Which of 10 crystals of space group P2_1/m has a maximum zone-centre phonon frequency without LO shift of 367.83 cm⁻¹, within 20.00 cm⁻¹? To find out, the maximum zone-centre phonon frequency without LO shift is calculated for one candidate at a time with SevenNet-l3i5 in SevenNet.

The table below lists, for each candidate, the mean nearest-neighbour distance obtained in earlier calculations.

| candidate | mean nearest-neighbour distance (Å) |
|---|---|
| ZrGeO4 | 1.8550 |
| TaNb3N4 | 2.1448 |
| Ge2SnN4 | 1.8825 |
| MoTeO6 | 1.8809 |
| FeCoB2 | 1.9505 |
| PtIrSi2 | 2.4067 |
| VCo2PdSi2 | 2.3425 |
| PdIrSi2 | 2.4292 |
| BaTeCNCl | 2.0912 |
| NiPdSi2 | 2.3325 |

In earlier results for crystals of space group P2_1/m, a larger mean nearest-neighbour distance has mostly been accompanied by a lower maximum zone-centre phonon frequency without LO shift. We use this trend to decide which of the candidates to examine. The first candidate is TaNb3N4, and its maximum zone-centre phonon frequency without LO shift comes out as 575.00 cm⁻¹. Since the value lies above the target, we turn to a crystal with a larger mean nearest-neighbour distance, namely NiPdSi2 with 2.3325 Å, and obtain 364.23 cm⁻¹. This crystal is therefore the one the search was looking for.